## Searching crystals of space group C2 for a wanted band gap

Question: which of the 11 crystals of space group C2 reaches a band gap of 0.600 eV, within 0.100 eV? It is answered by calculating one candidate at a time with r2SCAN+D3(BJ) in VASP.

The mean nearest-neighbour distance of each candidate is known from earlier calculations:

| candidate | mean nearest-neighbour distance (Å) |
|---|---|
| Zr2HfTe2Se2S2 | 2.644 |
| K2Hg3Ge2S8 | 2.387 |
| TiZnAs2S8 | 2.197 |
| Hf3Te2Se2S2 | 2.630 |
| TeSe2 | 2.483 |
| Si2CO6 | 1.481 |
| ZrHf2Te2Se2S2 | 2.636 |
| Pt2SnSe4S2 | 2.466 |
| AgSbP2Se6 | 2.318 |
| TiBr3Cl | 2.383 |
| ZnGeCl6 | 2.322 |

Earlier results for crystals of space group C2 show that those with a larger mean nearest-neighbour distance mostly have a smaller band gap. This guides the choice of the next candidate.

For AgSbP2Se6, the first candidate, the calculation gives 1.259 eV.

That is too high, so a crystal with a larger mean nearest-neighbour distance comes next: K2Hg3Ge2S8, with a mean nearest-neighbour distance of 2.387 Å. It gives 1.744 eV.

Contrary to expectation, the value for K2Hg3Ge2S8 lies further from the target. Clearly more than mean nearest-neighbour distance matters, so the search goes on. To bring the value down, Hf3Te2Se2S2 is taken next, since its mean nearest-neighbour distance is larger (2.630 Å). The result is 0.542 eV.

That matches the target of 0.600 eV, and the search stops after three runs.